### Screening of sheets that contain selenium for a wanted energy above the bulk

The search concerns 10 sheets that contain selenium, of which one with an energy above the bulk of 0.418 J/m² (within 0.005 J/m²) is wanted. Each energy above the bulk is calculated separately with optB88-vdW in CP2K 2026.2. The mean nearest-neighbour distance of each candidate is known from earlier calculations and is listed below.

```
candidate,form,mean nearest-neighbour distance (Å)
WMoSe4,single layer,2.573
GaIn3Se4,single layer,2.620
PtSeS,3 layers,2.473
HfSnSe2S2,2 layers,2.584
Ge2SeS,2 layers,2.515
PtSe2,2 layers,2.546
Zr2HfTiSe8,2 layers,2.644
ZrHfTe2Se2,single layer,2.762
ZrHfSe2S2,single layer,2.597
HfWSe4,2 layers,2.603
```

Earlier results for sheets that contain selenium show that a larger mean nearest-neighbour distance mostly goes with a lower energy above the bulk. This is used to guide the choice.

For Zr2HfTiSe8, taken first, the energy above the bulk is found to be 0.402 J/m². The value lies below the target. The next candidate, HfWSe4, has a smaller mean nearest-neighbour distance (2.603 Å) and yields 0.417 J/m². The target value of 0.418 J/m² is reached with this crystal, after two runs in total.